Setting shear strain between [110] and [001] so that AlB3N4 (P-43m) has the wanted band gap

HSE06 calculations in VASP 6.6.1 are used to find the shear strain between [110] and [001] at which AlB3N4 (P-43m) has a band gap of 4.949 eV, to within 0.009 eV. All geometries come from a prior relaxation with PBEsol. The available settings are 0, +1.12, +2.25 and +3.38 %, and no runs can be made at other values.

The first run, at +1.12 %, gives 4.887 eV. This is too low, but one point gives no direction. Trying +2.25 %, which gives 4.826 eV. A straight line through the last two runs reaches the target at about 0.0 %. Nearest available setting: 0 %, giving 4.945 eV. That is near enough to 4.949 eV, so the search ends after three runs.